Finding the biaxial strain in the (100) plane that gives Al2GaN3 (C222) its wanted band gap

For Al2GaN3 (C222), we search for the biaxial strain in the (100) plane that brings the band gap to 2.84 eV, within 0.02 eV. Each run uses PBEsol in VASP 6.6.1. The available runs use 0, +1, +2 and +3 %, and nothing lies in between.

At 0 %, the first calculation yields 3.20 eV. The search starts at the end of the available range, but the value there is too high. As a result, every remaining candidate lies on one side, and +1 % comes next. It yields 3.07 eV. The last two runs, joined by a straight line, point to about +2.8 %. At +3 %, the nearest available setting, we find 2.84 eV. This lies within the tolerance, so the search stops after three runs.